The task is to identify which of 10 crystals of space group P4/mmm has a mean nearest-neighbour distance of 2.529 Å, within 0.040 Å. The mean nearest-neighbour distance is calculated with MACE-MPA-0 in MACE, one candidate at a time. The candidates are listed below together with their mean atomic mass, which is known beforehand.

```json
[
  {"candidate": "KNaH2", "mean atomic mass (u)": 16.0},
  {"candidate": "Cs2NbSbO6", "mean atomic mass (u)": 57.6},
  {"candidate": "CaGeSn2O6", "mean atomic mass (u)": 44.6},
  {"candidate": "TiTaCo6", "mean atomic mass (u)": 72.8},
  {"candidate": "TiTaGe2O6", "mean atomic mass (u)": 47.0},
  {"candidate": "CoRuSn4", "mean atomic mass (u)": 105.8},
  {"candidate": "NbV3C4", "mean atomic mass (u)": 36.7},
  {"candidate": "HfFe2W", "mean atomic mass (u)": 118.5},
  {"candidate": "NaAs", "mean atomic mass (u)": 49.0},
  {"candidate": "Hf3Ti", "mean atomic mass (u)": 145.8}
]
```

The choice of candidates is guided by earlier results for crystals of space group P4/mmm, in which a higher mean atomic mass mostly accompanies a larger mean nearest-neighbour distance.

1. For Hf3Ti, the first candidate, the mean nearest-neighbour distance comes out as 3.038 Å.
2. Since the result is too high, the search moves to a lower mean atomic mass. The candidate TiTaCo6, whose mean atomic mass is 72.8 u, gives 2.550 Å.

It is thus the crystal that was sought, and the search ends here.